This search determines the strain along [110] under uniaxial stress that brings the band gap of HfO2 (P4_2/mnm) to 3.82 eV, within 0.01 eV. Calculations use PBEsol and are performed in PySCF 2.15.1. Runs are available only at the following settings: 0, +1, +2 and +3 %.

At +2 %, the calculated value is 3.78 eV. Since the value falls short of the target and a single point gives no slope, a run at +3 % follows. Result: 3.74 eV. Assuming a linear dependence between the last two runs gives +1.0 %. The closest setting available, +1 %, yields 3.82 eV. The result agrees with the target of 3.82 eV within the tolerance. The search is complete after three runs.